## A search among crystals that contain tantalum for a given formation energy

Which of 14 crystals that contain tantalum has a formation energy of −1.1275 eV/atom, within 0.1000 eV/atom? The formation energy is calculated for one candidate at a time with PBEsol in VASP. Earlier calculations give the mean nearest-neighbour distance for each candidate. They are listed below.

```
candidate              mean nearest-neighbour distance (Å)
Ta4FeS8 (F-43m)                                      2.354
HfTa2NbMo4 (P4/mmm)                                  2.775
Ta2Si3Ge3C2 (R3m)                                    2.141
TiTaMo (Imma)                                        2.713
TiTa2W2C5 (I4/mmm)                                   2.143
TaCo2Ni (R-3m)                                       2.460
Zr2TiTaSi4 (Pm)                                      2.528
Ba2TaGaO6 (P4/mmm)                                   2.142
CaLi2Ta2O7 (I4/mmm)                                  2.025
ZrTaZnPd (P4mm)                                      2.785
Mg4Ta2S9 (P-3c1)                                     2.429
TaIrGe (half-Heusler)                                2.582
ZrTa7Si8 (Amm2)                                      2.648
TaMo2 (Fmmm)                                         2.701
```

Among crystals that contain tantalum, those with a larger mean nearest-neighbour distance mostly have a higher formation energy. Earlier results show this. The search uses it.

1. ZrTaZnPd goes first and gives −0.1711 eV/atom.
2. The result lies above the target. Next is Zr2TiTaSi4, with a smaller mean nearest-neighbour distance of 2.528 Å. It gives −0.8433 eV/atom.
3. A linear estimate from the last two results gives a mean nearest-neighbour distance of about 2.419 Å. The nearest remaining candidate is Mg4Ta2S9, with 2.429 Å. Its result is −1.1482 eV/atom.

This is the crystal sought. The search took three runs.